We want the biaxial strain in the (001) plane at which VIr (P4/mmm) has a density of 15.071 g/cm³. A tolerance of 0.020 g/cm³ is allowed. The runs use PBEsol in VASP. Only -0.75, 0, +0.75 and +1.5 % can be used as settings.

At 0 %, the first run gives 14.987 g/cm³. The current result is too low. We know that stretching a crystal usually lowers its density. So we move to -0.75 %. The result there is 15.075 g/cm³. That is close enough to 15.071 g/cm³. We stop here.